# How to find the strain along [1-100] under uniaxial stress that gives TaWC2 (P3m1) a wanted density

At which strain along [1-100] under uniaxial stress does the density of TaWC2 (P3m1) reach 12.107 g/cm³, within 0.007 g/cm³? We answer this with calculations using r2SCAN in VASP 6.6.1. Runs are available at -3.6, -2.4, -1.2 and 0 % and at no other settings.

Starting at 0 %, the calculation returns 12.062 g/cm³.

It helps to recall that stretching a crystal usually lowers its density. With the value too low, this points us toward −2.4 %, which gives 12.129 g/cm³.

A straight line through the last two runs reaches the target at about −1.6 %. The nearest available setting is −1.2 %, which gives 12.095 g/cm³.

This search does not succeed. The neighbouring settings −2.4 % and −1.2 % give results on either side of the target of 12.107 g/cm³, but both are outside the tolerance. The closer result belongs to −1.2 %, at 12.095 g/cm³. Joining the two results with a straight line, we would expect the target at about −1.6 %.

Below is the full list of runs from the steps above, kept in the order in which they were made.

| strain (%) | density (g/cm³) |
|---|---|
| 0 | 12.062 |
| −2.4 | 12.129 |
| −1.2 | 12.095 |